Searching crystals of space group I4/mmm for a target formation energy

To find a crystal among 12 crystals of space group I4/mmm with a formation energy of -2.024 eV/atom to within 0.080 eV/atom, sequential SevenNet-l3i5 calculations were carried out in SevenNet. Earlier calculations had provided the mean nearest-neighbour distance for every candidate, as summarised in the following table.

```
candidate,mean nearest-neighbour distance (Å)
TaAl3,2.73
CuAuSn,2.71
Y2ScGaN4,2.32
Ag2Sb2TeSe3,2.89
Sr3Ca5,4.05
LiAu3,2.87
Zr2TiN2O,2.22
PtRhRu2,2.72
Ca2RuO4,2.05
ZrFe2Si2,2.38
TiTa2Cr2C5,2.09
La2AsO2,2.58
```

For crystals of space group I4/mmm, earlier results indicated that the formation energy was mostly higher when the mean nearest-neighbour distance was larger. The choice of candidates followed this trend. The calculation for PtRhRu2, the first candidate, yielded 0.043 eV/atom. To lower the result, we selected Ca2RuO4, whose mean nearest-neighbour distance of 2.05 Å was smaller, and obtained -2.059 eV/atom. The search among crystals ended here, as this candidate matched the target within the tolerance.